At which pressure does the lattice parameter a of WMoO6 (Amm2) reach 7.4386 Å, within 0.0020 Å? Calculations with PBE in VASP can answer this. Runs were possible at a fixed set of settings only. These were 0, 1.5, 3, 4.5 and 6 GPa.

We start at 0 GPa. The result is 7.4490 Å. The current value is too high. Here the physics helps, since pressure usually shortens the lattice parameters. The next setting is therefore 3 GPa. It gives 7.4264 Å. A linear estimate from the last two results points to about 1.4 GPa. We run the closest setting, 1.5 GPa, and get 7.4386 Å. That is within the tolerance, and the search ends.